# Tuning the mean nearest-neighbour distance of TaCr2WP4 (Amm2) by pressure

Question: at which pressure does the mean nearest-neighbour distance of TaCr2WP4 (Amm2) come to 2.3613 Å, within 0.0010 Å? I answer it with rSCAN calculations in VASP. Only 0, 3, 6 and 9 GPa can be computed, so I stay with those.

At 0 GPa the result is 2.3718 Å. Current result: too high. Because pressure usually brings the atoms closer together, the next setting is 6 GPa. It gives 2.3517 Å. A linear estimate gives about 3.1 GPa. I take 3 GPa, the nearest setting, and get 2.3614 Å. This is close enough to 2.3613 Å. The search ends after three runs.